To find the share of Al replaced by Y at which the formation energy of Al2O3 (R-3c) comes to -3.146 eV/atom (within 0.030 eV/atom), I did a series of SOGGA calculations with VASP. Runs are possible at 0, 25, 50, 75 and 100 % and at no setting in between.

The first run, at 50 %, gave -3.372 eV/atom. Too low, but with only one run I couldn't tell which way to move. A second run at 100 % gave -3.572 eV/atom.

The step moved away from the target, so the next run was at 25 %, on the other side, giving -3.130 eV/atom. Since that falls inside the tolerance, no further runs were needed. In total it took three runs.

Below is a table of all the runs described above, in the order I made them.

| share replaced (%) | formation energy (eV/atom) |
|---|---|
| 50 | -3.372 |
| 100 | -3.572 |
| 25 | -3.130 |